Tuning the density of ZrHfN (Cmmm) through the strain along [010] under uniaxial stress

The aim of this part of the work was to locate the strain along [010] under uniaxial stress for which the density of ZrHfN (Cmmm) equals 10.306 g/cm³ within a tolerance of 0.010 g/cm³. The calculations were carried out with PBEsol in the unnamed code. Since runs are possible only at -2, -1, 0, +1 and +2 %, the answer is restricted to these values.

We began at +2 %, where the calculation yields 10.076 g/cm³. It is known that stretching a crystal usually lowers its density. As the current result was too low, this pointed to +1 % as the next setting, and the run there gave 10.134 g/cm³.

From a linear estimate through the previous two runs, the target should lie at about -2.0 %. The closest setting that can be used is -2 %, and it gives 10.302 g/cm³. The result is thus within the tolerance, and the search concluded after three runs in total.